This section searches for the pressure at which Cr2Al (I4/mmm) has a density of 6.179 g/cm³, within 0.008 g/cm³. The runs use HSEsol in the unnamed plane-wave code. The data set covers 0, 2, 4 and 6 GPa and no intermediate settings.

The search opens with a run at 0 GPa, which gives 6.073 g/cm³. So far the result is too low, and pressure raises the density. This points to 4 GPa as the next setting. It gives 6.183 g/cm³. That result is close enough to 6.179 g/cm³, and the search stops after two runs. For exactly 6.179 g/cm³, interpolation between the runs gives a setting of about 3.85 GPa.